Problem: which of 10 crystals that contain oxygen has a band gap of 1.93 eV, within 0.20 eV? We calculate the band gap one candidate at a time, with PBEsol in VASP 6.6.1.

The mean atomic mass of each candidate is already known. It is listed below.

| candidate | structure | mean atomic mass (u) |
|---|---|---|
| Si2N2O | Cmc2_1 | 20.0 |
| Ag2O | Pn-3m | 77.2 |
| Zr3SiO8 | Cmm2 | 35.8 |
| SnO2 | P6_422 | 50.2 |
| SnO | rock salt | 67.4 |
| Al2O5 | C2/m | 19.1 |
| PbO2 | fluorite | 79.7 |
| Mg2SO | P3m1 | 24.2 |
| PbO2 | I4_1/amd | 79.7 |
| SiO2 | P3_221 | 20.0 |

For crystals that contain oxygen, earlier results link the mean atomic mass to the band gap. A higher mean atomic mass mostly comes with a smaller band gap. The search follows this trend.

Step 1: calculate PbO2 (fluorite). The result is 0.00 eV.

This is too low. So we choose a crystal with a lower mean atomic mass: SnO2, with 50.2 u. It gives 1.94 eV.

The result agrees with the target 1.93 eV within the tolerance. The search ends with this crystal after two runs.